### Screening crystals that contain barium for a wanted formation energy

The question is which of 13 crystals that contain barium reaches a formation energy of -1.4000 eV/atom, to within 0.0700 eV/atom. Each candidate is calculated in turn using PBE in CP2K 2026.2.

The candidates and their known mean atomic masses are listed in the table.

```
candidate   structure  mean atomic mass (u)
BaSrNb2O6       Fm-3m                 50.68
BaCaTi2O6        Amm2                 36.91
BaVS3        P6_3/mmc                 56.89
BaHf2PbO6      P4/mmm                 79.75
Ba2MnS3           P-6                 70.96
Ba2Sn3PbO9     P4/mmm                 65.47
BaSrZr2O6        Cmmm                 50.34
BaSrRu2O6        Amm2                 52.31
Ba2SrSn3O9      P-3m1                 57.49
BaSrHfRuO6      F-43m                 60.05
BaCdSb2        I4/mmm                123.31
BaSnO3       P6_3/mmc                 60.81
BaSrNbO4         I4mm                 54.55
```

The next candidate was chosen using a trend from earlier results for crystals that contain barium: a higher mean atomic mass mostly goes with a higher formation energy.

The first candidate is BaSrNb2O6, and its formation energy comes out as -2.8193 eV/atom.

The value lies below the target. The next candidate, Ba2MnS3, has a higher mean atomic mass of 70.96 u and gives -1.3817 eV/atom.

The search stopped here, since this crystal gives the required value within the tolerance.